Notes on biaxial strain in the (0001) plane and the target band gap of CaMgTe2 (P3m1)

Goal for CaMgTe2 (P3m1): find the biaxial strain in the (0001) plane that gives a band gap of 3.298 eV, to within 0.020 eV. Runs are done in GPAW 26.7.0 at the PBE0@PBE level. Geometries come from an earlier relaxation with PBEsol. We can set up runs at 0, +1.2, +2.4 and +3.6 % and at no other setting.

Run 1, at 0 %, yields 3.785 eV.
With the first run at the end of the range and the result too high, the search can only go one way. +2.4 % comes next and gives 3.491 eV.
Straight-line estimate: +4.0 %. The run at +3.6 %, nearest to it, yields 3.286 eV.
That is within the tolerance of the target, so the search stops here.